**Finding a target Young's modulus for YB2 (P6/mmm) by varying the share of Y replaced by Hf**

Our question is simple to state: what share of Y replaced by Hf brings the Young's modulus of YB2 (P6/mmm) to 359.66 GPa, to within 10.00 GPa? Calculations with PBEsol in Quantum ESPRESSO will tell us. Runs are available at 0, 33.3, 66.7 and 100 % and at no other settings.

Our starting point is 66.7 %, which gives 510.33 GPa.

We are above the target, so we need a second point to see the trend. At 100 % we get 573.90 GPa.

We moved away from the target, so the next run is on the other side, at 33.3 %. The result is 435.42 GPa.

The last step went the right way but not far enough, so we go further, to 0 %. This gives 366.41 GPa.

This lies within the tolerance, so we are done.